We search 13 crystals with the fluorite structure for a lattice parameter a of 5.318 Å, within 0.100 Å. Each candidate needs its own calculation. These use PET-MAD-S 1.6 in UPET 0.3.1. Each candidate comes with a known mean atomic mass. Here are the values.

| candidate | mean atomic mass (u) |
|---|---|
| BaBr2 | 99.05 |
| HfSi2 | 78.22 |
| CaF2 | 26.02 |
| TiO2 | 26.62 |
| SrCl2 | 52.84 |
| LaN2 | 55.64 |
| ZrO2 | 41.07 |
| CoSi2 | 38.37 |
| BaI2 | 130.38 |
| BaF2 | 58.44 |
| BaCl2 | 69.41 |
| CdF2 | 50.14 |
| MoH2 | 32.66 |

The choice is guided by earlier results for crystals with the fluorite structure. In those, the mean atomic mass and the lattice parameter a mostly increase together. A higher mean atomic mass therefore points to a larger lattice parameter a.

First comes HfSi2. The calculated lattice parameter a is 6.263 Å. The result is above the target. The next candidate should have a lower mean atomic mass. We take LaN2, whose mean atomic mass is 55.64 u. It gives 5.760 Å. The last two results give a linear estimate. The target should lie at a mean atomic mass of about 35.80 u. Among those left, CoSi2 is closest at 38.37 u. It yields 5.309 Å. The value agrees with 5.318 Å within the tolerance. So this crystal is the one we wanted.